This search looks for the biaxial strain in the (111) plane that brings the density of LuH2 (fluorite) to 9.55 g/cm³. A deviation of up to 0.01 g/cm³ is accepted. All runs use PBEsol in VASP 6.6.1. Runs were possible only at the settings -1, -0.5, 0, +0.5 and +1 %.

At 0 %, the calculation yields 9.62 g/cm³.
The value obtained so far is too high. Since stretching a crystal usually lowers its density, the search moves to +1 %. This run gives 9.47 g/cm³.
Fitting a straight line to the last two runs points to about +0.47 %. We take +0.5 % as the nearest option. The result is 9.54 g/cm³.
This is close enough to the target value of 9.55 g/cm³. The search therefore ends.